Search over strain along [0001] under uniaxial stress for In5Sb4P (R3m). Target volume per atom: 34.371 Å³ within 0.030 Å³. Each run is a PBE calculation in VASP 6.6.1. Calculations can be done for -2.25, -1.5, -0.75 and 0 % and for no other settings.

At 0 %, the first calculation gives 34.420 Å³.

Stretching a crystal usually gives it more volume. The value so far is too high. So −0.75 % is tried next. It gives 34.280 Å³.

The target of 34.371 Å³ is not met by any setting. It lies between the results for −0.75 % and 0 %. Both miss the tolerance. 0 % gives the closest value, 34.420 Å³. Interpolation suggests about −0.26 %.